Al4CuPt3 (R3): search over share of Al replaced by Sn for a target lattice parameter c

Using PBEsol in the unnamed plane-wave code, I vary the share of Al replaced by Sn until the lattice parameter c of Al4CuPt3 (R3) is 8.53 Å to within 0.03 Å. I can only run the calculations at 0, 6.25, 12.5 and 25 %.

First setting tried: 0 %. Result: 8.39 Å. My starting point was already at the end of the range, and the result there was too low. That leaves only one direction to go, so the next run was 6.25 %, which gave 8.43 Å.

A straight line through the last two runs reaches the target at about 21.9 %. The nearest setting available is 25 %, which gives 8.93 Å. The linear estimate from the last two runs is about 10.0 %. I used 12.5 %, the closest setting, and got 8.52 Å. This is within tolerance, so the search ends after four runs.

Below is each run I described above, listed in the order of running.

| share replaced (%) | c (Å) |
|---|---|
| 0 | 8.39 |
| 6.25 | 8.43 |
| 25 | 8.93 |
| 12.5 | 8.52 |